### Matching a prescribed elastic constant C11 within crystals of space group R32 that contain oxygen

This section identifies which of 11 crystals of space group R32 that contain oxygen has an elastic constant C11 of 161 GPa, within 8 GPa. The elastic constant C11 is calculated for one candidate at a time with PBE in the unnamed plane-wave code.

Each candidate's mean nearest-neighbour distance has been determined in earlier calculations. The values are as follows.

```
candidate  mean nearest-neighbour distance (Å)
AlGaO3                                   1.913
ScInO3                                   2.115
ScAlO3                                   1.971
YInO3                                    2.200
ScGaO3                                   2.012
GeSnO3                                   2.035
YGaO3                                    2.088
TaInO3                                   2.109
Sc4S3O3                                  2.266
YAlO3                                    2.025
Sc4Se3O3                                 2.310
```

The choice of candidates rests on a trend seen in earlier results for crystals of space group R32 that contain oxygen, where a larger mean nearest-neighbour distance mostly comes with a lower elastic constant C11.

The first candidate is YAlO3, with an elastic constant C11 of 302 GPa. As the result exceeds the target, the next candidate has a larger mean nearest-neighbour distance. This is Sc4S3O3, at 2.266 Å, which gives 183 GPa. A result above the target calls for a crystal with a larger mean nearest-neighbour distance. The next candidate, Sc4Se3O3 (2.310 Å), gives 161 GPa. The result matches the target of 161 GPa within the tolerance, so this is the crystal that was looked for.